We looked for the biaxial strain in the (100) plane at which the maximum zone-centre phonon frequency without LO shift of MgWS4 (P2/c) comes to 472.6 cm⁻¹, give or take 0.4 cm⁻¹. All runs were done with PET-MAD-S 1.6 in UPET 0.3.1. The available runs cover -4.5, -3, -1.5 and 0 %, and nothing in between or beyond.

At -4.5 %, the first result is 473.5 cm⁻¹.

An extreme setting was tried first. The value there is too high. Only one direction is left open. Setting -3 % is run next. It yields 472.6 cm⁻¹. That meets the target: at -3 % the value is 472.6 cm⁻¹, after two runs.